The work function of NiO (single layer) is to be brought to 5.08 eV, within 0.01 eV, by choosing the biaxial strain in its plane. PBE calculations in CP2K 2026.2 are used. Runs can be made at -2, -1, 0, +1 and +2 % only.

At 0 %, the first result is 5.01 eV.

This falls short of the target. A second run is needed to find the direction. At -2 %, the value is 4.91 eV.

A linear estimate from the last two runs puts the target near +1.4 %. The closest setting is +1 %, which gives 5.05 eV.

The last two runs define a straight line. It meets the target at about +1.6 %. The next run is at +2 %, the nearest setting. The result is 5.08 eV.

The value is within the tolerance of the target, so the search stopped.